The aim is to find which of 10 crystals of space group P3m1 has a volume per atom of 15.0 Å³, within 0.6 Å³. The volume per atom is calculated for one candidate at a time with LDA in VASP 6.6.1. The candidates and their known mean atomic mass are as follows.

```json
[
  {"candidate": "TaNbGe", "mean atomic mass (u)": 115.5},
  {"candidate": "La3GdO6", "mean atomic mass (u)": 67.0},
  {"candidate": "ZnSiAs2", "mean atomic mass (u)": 60.8},
  {"candidate": "In3AsP2", "mean atomic mass (u)": 80.2},
  {"candidate": "Ga2TeSe", "mean atomic mass (u)": 86.5},
  {"candidate": "RuWN2", "mean atomic mass (u)": 78.2},
  {"candidate": "Ga7InSb8", "mean atomic mass (u)": 98.6},
  {"candidate": "ReMoSeS3", "mean atomic mass (u)": 76.2},
  {"candidate": "Nb2Cr2SiC3", "mean atomic mass (u)": 44.2},
  {"candidate": "PdIrRuSi6", "mean atomic mass (u)": 63.1}
]
```

The choice is guided by earlier results for crystals of space group P3m1: a larger volume per atom is mostly found where the mean atomic mass is higher.

The first calculation, for ReMoSeS3, yields a volume per atom of 17.5 Å³.

Since the value is above the target, a crystal with a lower mean atomic mass is chosen next. This is La3GdO6 (67.0 u), which gives 15.0 Å³.

The value falls inside the tolerance. This is the crystal the search was for.